# Tuning the minimum optical phonon frequency of TaCo2Rh (P4/mmm) by biaxial strain in the (100) plane

I wanted to find the biaxial strain in the (100) plane at which TaCo2Rh (P4/mmm) had a minimum optical phonon frequency of 130.3 cm⁻¹, to within 0.7 cm⁻¹, and ran PET-OMat-S calculations in UPET 0.3.1 to find it. Only the settings -0.75, 0, +0.75 and +1.5 % were available for runs, so I could not check anything in between.

At 0 %, the first result was 134.5 cm⁻¹. Too high, and one point was not enough to know the direction. A second run at -0.75 % gave 136.0 cm⁻¹. A linear estimate from the previous two points gave about +2.10 %. I ran the nearest available setting, +1.5 %, which gave 123.0 cm⁻¹. The results at 0 % and +1.5 % bracketed the target, so I ran +0.75 % next, between them, and got 130.1 cm⁻¹. The result was within the tolerance, which ended the search after four runs.